I looked for the biaxial strain in the (001) plane at which the mean nearest-neighbour distance of V3B4 (Immm) comes to 1.9580 Å, within 0.0007 Å, using MACE-MPA-0 in MACE 0.3.16. Runs are possible only at -1.6, -0.8, 0, +0.8 and +1.6 %.

Starting at 0 % gives 1.9612 Å. The value so far is too high. Since stretching a crystal usually moves its atoms apart, the next run was -0.8 %, which gave 1.9585 Å. The result is within the tolerance. The search is finished after two runs.